# Which of the crystals that contain barium has the wanted transverse speed of sound

The task is to pick from 9 crystals that contain barium the one whose transverse speed of sound is 2.461 km/s, to within 0.070 km/s. Each candidate in turn is calculated with PET-OMat-S, using UPET.

Each candidate's volume per atom, taken from earlier calculations:

```
candidate          structure  volume per atom (Å³)
Ba2LaAl3O9             P-3m1                 11.93
BaMg2PbSb               Pmm2                 30.94
BaSrMg4Sb4              P2/m                 32.02
BaO                rock salt                 22.08
BaLaNi2S6              Fm-3m                 19.49
Ba2NiB6O12               R-3                 11.83
Ba2TiMoO6              Fm-3m                 13.63
Ba2LaVO6                I4/m                 15.62
BaSnO3      cubic perovskite                 14.70
```

Earlier results on crystals that contain barium show volume per atom and transverse speed of sound moving in opposite directions in most cases. So a larger volume per atom points to a lower transverse speed of sound.

Starting with BaMg2PbSb, we obtain 1.677 km/s. Since the value is too low, the next candidate has a smaller volume per atom. That is BaLaNi2S6, with 19.49 Å³. Its result is 1.904 km/s. That is too low. So we take a crystal with a smaller volume per atom: Ba2TiMoO6, at 13.63 Å³. It gives 3.772 km/s. Assuming a straight line through the last two results, the target lies at a volume per atom of about 17.74 Å³. We pick Ba2LaVO6, whose volume per atom of 15.62 Å³ is closest, and get 2.475 km/s. This crystal fits. No further candidate is needed.